One at a time, 9 crystals that contain boron are calculated with r2SCAN in the unnamed code until one shows an electronic permittivity of 7.466, within 0.300.

The band gap of each candidate is known from earlier calculations and is listed below.

```
candidate            band gap (eV)
RbBF4 (Cmcm)                  8.44
MgSnB2O6 (R-3)                4.68
GaAg2BSe3S (P1)               1.56
BSb (zinc blende)             0.86
BP (zinc blende)              1.41
RbBe2BO3F2 (R32)              6.76
B4AsP3 (Cm)                   1.22
B3Sb2P (Cmc2_1)               1.11
Ca2LiMg2B3N6 (Fmmm)           2.55
```

For crystals that contain boron, earlier results indicate that the electronic permittivity is mostly lower where the band gap is larger. The search uses this as a guide.

The first candidate is Ca2LiMg2B3N6, and its electronic permittivity comes out as 4.217. That is too low, so a crystal with a smaller band gap comes next: BSb, whose band gap is 0.86 eV. It gives 10.819. On a straight line through the two latest results, the target lies near a band gap of 1.72 eV. Among the remaining candidates, GaAg2BSe3S (1.56 eV) is closest and yields 7.631. This ends the search: GaAg2BSe3S gives 7.631, after three runs.